At which strain along [001] under uniaxial stress does the band gap of Ba2NbBiO6 (Pmm2) reach 1.56 eV, within 0.01 eV? I answer this with r2SCAN calculations in VASP. The geometries come from a prior relaxation carried out with PBEsol. The workflow only runs at a fixed set of settings, so I can choose among -2, -1, 0, +1 and +2 % and no other values.

Starting at +1 %, I get 1.60 eV. The value is above the target. With a single run I cannot tell which direction lowers it, so I try +2 % next and get 1.63 eV. From the last two runs, a linear estimate gives roughly -0.3 %. I use 0 %, as close as the settings allow, and get 1.58 eV. A linear estimate from the last two runs puts the target near -0.8 %, so I run at -1 %, the closest setting available. It gives 1.56 eV. The value is within the tolerance, which completes the search in four runs.